Finding the biaxial strain in the (0001) plane that gives GaInAs2 (R3m) a chosen mean nearest-neighbour distance

We look for the biaxial strain in the (0001) plane at which GaInAs2 (R3m) has a mean nearest-neighbour distance of 2.559 Å. A result within 0.002 Å of this counts as a match. All runs use MACE-MPA-0 in MACE 0.3.16. It helps to know from the start that runs are possible only at -2, -1, 0, +1 and +2 % and at no setting in between.

To start, we run the calculation at 0 %. It gives 2.540 Å.

The value so far is too low. We know that stretching a crystal usually moves its atoms apart, so the next setting should lie on the side this points to. We try +2 %, which gives 2.560 Å. We have reached 2.559 Å within the tolerance, and the search ends here.